## Worked example: the share of Si replaced by Sn at which SiGe (zinc blende) reaches a given mean nearest-neighbour distance

For SiGe (zinc blende) we seek the share of Si replaced by Sn that brings its mean nearest-neighbour distance to 2.4870 Å, allowing a tolerance of 0.0100 Å. The calculations are run with PBEsol in Quantum ESPRESSO. The settings at which a run can be made are 0, 25, 50, 75 and 100 %, and none besides.

The first run, at 75 %, gives 2.5163 Å. We are above the target, but with only one point we cannot say which way to move. A run at 50 % gives 2.4803 Å.

We are within the tolerance, so the search is complete. If we interpolate between the calculated points, exactly 2.4870 Å corresponds to about 54.7 %.